For SnPb2Te2Se (P-3m1), find the strain along [11-20] under uniaxial stress at which the density comes to 7.409 g/cm³ within 0.007 g/cm³. Each run is a calculation with r2SCAN in VASP 6.6.1. Results can be obtained for -1.2, 0, +1.2 and +2.4 %, and for no other settings.

Run one is made at 0 % and gives 7.456 g/cm³. Here the value is too high. It is known that stretching a crystal usually lowers its density, so +2.4 % is chosen next. The run gives 7.387 g/cm³.

Drawing a straight line through the last two results puts the target at about +1.6 %, so +1.2 % is run next and gives 7.422 g/cm³. The target of 7.409 g/cm³ lies between the results for +1.2 % and +2.4 %, which are neighbouring settings, but neither result is within the tolerance. The closest is +1.2 %, with 7.422 g/cm³. A straight line between the two results reaches the target at about +1.6 %.